There are 9 films with (100) faces to choose from, and the target is an ionisation energy of 8.46 eV, within 0.10 eV. Each candidate gets its own PBE calculation in GPAW.

For every candidate, the mean nearest-neighbour distance is known from previous calculations:

| candidate | crystal structure | film | mean nearest-neighbour distance (Å) |
|---|---|---|---|
| KAlF4(100) | I-4m2 | 14.6 Å | 1.8853 |
| KLaTi2O6(100) | I-42m | 8.3 Å | 2.0145 |
| AlIn2AsP2(100) | Imm2 | 8.3 Å | 2.4494 |
| Si2C(100) | Imm2 | 9.7 Å | 1.9503 |
| PdPtF8(100) | C2 | 6.7 Å | 1.9082 |
| Al2GaSbAs2(100) | I-4m2 | 6.3 Å | 2.5233 |
| Al2GaP3(100) | I-4m2 | 5.8 Å | 2.3642 |
| GeO2(100) | rutile | 6.7 Å | 1.8717 |
| LiBeAs(100) | P4/nmm | 7.5 Å | 2.3570 |

Earlier results for films with (100) faces show that those with a larger mean nearest-neighbour distance mostly have a lower ionisation energy, which helps guide the choice.

Starting with Al2GaP3(100), the calculation gives 5.59 eV. Below the target, then. Next in line is Si2C(100), chosen for its smaller mean nearest-neighbour distance of 1.9503 Å, and it gives 5.36 eV. The result for Si2C(100) moved away from the target, against the rule of thumb, so mean nearest-neighbour distance is not all that counts. The search goes on. Since the value is below the target, GeO2(100) follows, its mean nearest-neighbour distance of 1.8717 Å being smaller. It returns 8.43 eV. That matches the target of 8.46 eV, so this crystal is the one sought.